### Finding the share of Pb replaced by Ba that gives PbSO3 (Pnma) a chosen lattice parameter c

The question was at which share of Pb replaced by Ba the lattice parameter c of PbSO3 (Pnma) reached 7.0011 Å, within 0.0100 Å. We answered it with PBEsol calculations in Quantum ESPRESSO. Runs were possible only at 0, 25, 50, 75 and 100 %.

We started at 100 %. The result was 7.0304 Å.

The first run had used the setting at one end of the range. Its result was too high. Only settings on one side were left. The next was 50 %. It gave 6.9296 Å.

From the last two runs, a straight line gave about 85 %. We took 75 %, the closest available. It gave 6.9818 Å.

The search ended without a match. 75 % and 100 % sat next to each other, and the target of 7.0011 Å lay between their results. Both missed the tolerance. 75 % was closer and gave 6.9818 Å. Straight-line interpolation placed the target near 85 %.